**Ti4ZnPbC2 (P-6m2): matching a target volume per atom through the strain along [11-20] under uniaxial stress**

We searched for the strain along [11-20] under uniaxial stress at which Ti4ZnPbC2 (P-6m2) had a volume per atom of 14.603 Å³, allowing a deviation of 0.010 Å³. All runs used PBE in VASP. We could only run calculations at -3, -2, -1 and 0 %, so we limited the search to these settings.

We started at 0 % and got 14.861 Å³. We were too high at this stage. Since stretching a crystal usually gives it more volume, we moved to -1 %, on the side that should correct this. That run gave 14.776 Å³.

Using a linear estimate from the last two runs, we expected the target at about -3.0 %. The run at -3 %, the nearest available setting, gave 14.604 Å³. This met the target of 14.603 Å³ within the tolerance, so we stopped.